The aim of this part of the work was to locate the biaxial strain in its plane for which the mean nearest-neighbour distance of ZrSnSe4 (single layer) equals 2.696 Å within a tolerance of 0.003 Å. The calculations were carried out with r2SCAN in the unnamed code. Since runs are possible only at 0, +1.5, +3 and +6 %, the answer is restricted to these values.

We began at +3 %, where the calculation yields 2.720 Å.

It is known that stretching a crystal usually moves its atoms apart. As the current result was too high, this pointed to 0 % as the next setting, and the run there gave 2.694 Å. This is close enough to the target of 2.696 Å to fall within the tolerance, which ended the search.